For SiGe5N8 (Cc), the aim was to find the biaxial strain in the (001) plane at which the density came to 4.880 g/cm³, to within 0.008 g/cm³. This was done by calculations with PET-OMat-S, using UPET. Calculations could be performed at -2.4, -1.6, -0.8 and 0 %, and at these settings alone.

The first run, at −2.4 %, gave 4.989 g/cm³.

The current result was too high. As stretching a crystal usually lowers its density, the setting was moved to −0.8 %, where the value came out at 4.881 g/cm³. It fell within the tolerance, so the search stopped at this point.